At what biaxial strain in the (001) plane does MgSiAs2 (I-42d) reach a minimum direct gap of 1.974 eV, within 0.030 eV? I addressed this with a series of HSE06 calculations in the unnamed code. Calculations can be carried out only at the following settings: -3, -1.5, 0, +1.5 and +3 %.

The initial calculation at +3 % resulted in 1.558 eV. My first run, at an end of the range of settings, fell short of the target. With every remaining setting on one side of it, I continued with 0 % and obtained 1.815 eV. A linear estimate from the last two runs places the target near -1.9 %. I therefore ran at -1.5 %, the closest setting available, and obtained 1.964 eV. With this value inside the tolerance, I stopped the search after three runs in total.